**Volume per atom of MoP (WC type) as a function of share of P replaced by C**

Calculations in VASP 6.6.1 with PBEsol are used here. They should find the share of P replaced by C at which MoP (WC type) reaches a volume per atom of 14.25 Å³, within 0.20 Å³. Each run must use one of the listed settings. These are 0, 33.3, 66.7 and 100 %.

At 100 %, the first run gives 10.18 Å³. At the end of the range, the first run gave a value that is too low. That leaves settings on one side only. Next is 66.7 %, which gives 11.58 Å³.

Next comes a linear estimate. The last two runs point to about 3 %. At 0 %, the closest setting, the result is 14.15 Å³. Close enough. The target of 14.25 Å³ is reached, and the search ends after three runs.